Which of 12 single layers has an electron affinity of 5.159 eV, within 0.060 eV? To answer this, candidates are calculated one after another using PBE in VASP 6.6.1. The geometries used here are not relaxed with the same method as the properties. They come from an earlier relaxation with LDA.

Earlier calculations give the following values of band gap for the candidates.

<table>
<tr><th>candidate</th><th>band gap (eV)</th></tr>
<tr><td>GeSe</td><td>0.57</td></tr>
<tr><td>Sn2Se3S</td><td>0.81</td></tr>
<tr><td>WMoS4</td><td>1.87</td></tr>
<tr><td>WMoSeS3</td><td>1.79</td></tr>
<tr><td>Mo2SeS3</td><td>1.81</td></tr>
<tr><td>ZrSeS</td><td>0.54</td></tr>
<tr><td>SnSe2</td><td>0.81</td></tr>
<tr><td>GeS</td><td>0.55</td></tr>
<tr><td>WMoSe4</td><td>1.59</td></tr>
<tr><td>WMo3Se2S6</td><td>1.81</td></tr>
<tr><td>LiGaI4</td><td>0.77</td></tr>
<tr><td>WMoSe3S</td><td>1.69</td></tr>
</table>

Earlier results for single layers show that those with a larger band gap mostly have a smaller electron affinity, and this guides the choice of candidates.

The first candidate is LiGaI4, whose electron affinity comes out at 5.086 eV. The result lies below the target. The next choice, GeSe, has a smaller band gap of 0.57 eV and gives 4.185 eV. With GeSe the value drifted away from the target instead of approaching it. This indicates that the band gap is not the whole story, and the search continues. Since the result is below the target, ZrSeS is chosen next for its smaller band gap of 0.54 eV. Its result is 5.146 eV. This meets the target of 5.159 eV to within tolerance, and the search among the crystals ends.